**Which share of Sn replaced by Sr brings SnTe (rock salt) to the target transverse speed of sound?**

We want the share of Sn replaced by Sr that brings the transverse speed of sound of SnTe (rock salt) to 1.81 km/s, allowing 0.01 km/s either way. Calculations with PET-OMAD-S in UPET 0.3.1 settle this. Calculations are only available at the following settings: 0, 25, 75 and 100 %.

The starting point is 100 %, with a result of 2.03 km/s. A first run at the outermost setting gave a value that was too high. The only way to go from there is toward the other end, so we tried 75 % next and got 1.99 km/s. The last step went the right way but not far enough, so we go further, to 25 %. That gives 1.87 km/s. We are getting closer but have not reached the target yet, so we continue to 0 %, which gives 1.81 km/s. With that, the result is within the tolerance and the search is done.

To keep things easy to follow, all runs are collected below in the order they were done.

| share replaced (%) | transverse speed of sound (km/s) |
|---|---|
| 100 | 2.03 |
| 75 | 1.99 |
| 25 | 1.87 |
| 0 | 1.81 |